To find a minimum direct gap of 0.474 eV within 0.050 eV among 8 crystals of three elements, the candidates are calculated one by one with LDA in Quantum ESPRESSO 7.5.

The table below lists the formation energy of every candidate, taken from earlier calculations.

| candidate | formation energy (eV/atom) |
|---|---|
| GaBP2 (R3m) | -0.1741 |
| AlGa2N3 (P3m1) | -1.0867 |
| Hf2Se3S (P3m1) | -1.4256 |
| CdPbSe2 (R3m) | -0.3518 |
| ScIn3N4 (Cm) | -0.6367 |
| MgSiP2 (Pna2_1) | -0.4273 |
| AlIn2Sb3 (I-4m2) | -0.1012 |
| Hf5SiN8 (I-4) | -1.7152 |

Within crystals of three elements, earlier results link a higher formation energy to a smaller value of minimum direct gap in most cases. The candidates are chosen accordingly. For AlIn2Sb3, the first candidate, the calculation gives 0.228 eV. To raise the value, the next candidate is CdPbSe2, with a lower formation energy of -0.3518 eV/atom. Its result is 1.490 eV. A straight line through the previous two results reaches the target at a formation energy of about -0.1500 eV/atom. Calculating GaBP2, the closest remaining candidate at -0.1741 eV/atom, gives 1.292 eV. No untried candidate has a formation energy between -0.1741 eV/atom and -0.1012 eV/atom, which is the range that the guiding rule and the results so far indicate for the wanted crystal. The search therefore stops at this point. Its closest result was the value of 0.228 eV for AlIn2Sb3.